The task is to identify which of 10 crystals of space group I-4m2 reaches a band gap of 0.73 eV within 0.10 eV. Calculations with HSE06 in the unnamed plane-wave code treat one candidate at a time. All calculations start from structures relaxed beforehand with PBE. For all candidates, the mean atomic mass is already available, as listed below.

```
candidate,mean atomic mass (u)
GeAs2Te2S2,77.40
TiNbO4,34.13
Ga2PbTe4,122.44
TaFeO4,50.13
LaAgSO,73.71
ZrTiO4,33.85
NbFeO4,35.46
Si9Ge,32.54
InGeBiSe4,101.76
Si4Ge5Sn,59.42
```

Within crystals of space group I-4m2, earlier results link a higher mean atomic mass to a smaller value of band gap in most cases. The candidates are chosen accordingly.

For Ga2PbTe4, the first candidate, the calculation gives 0.00 eV. This result is too low, so the next candidate has a lower mean atomic mass: InGeBiSe4, with 101.76 u. It gives 0.00 eV. Too low a value calls for a lower mean atomic mass, so GeAs2Te2S2 (77.40 u) follows. It gives 0.00 eV. The result lies below the target. The search therefore moves to Si4Ge5Sn, whose mean atomic mass is lower at 59.42 u, and obtains 0.79 eV. This crystal fulfils the condition, which concludes the search.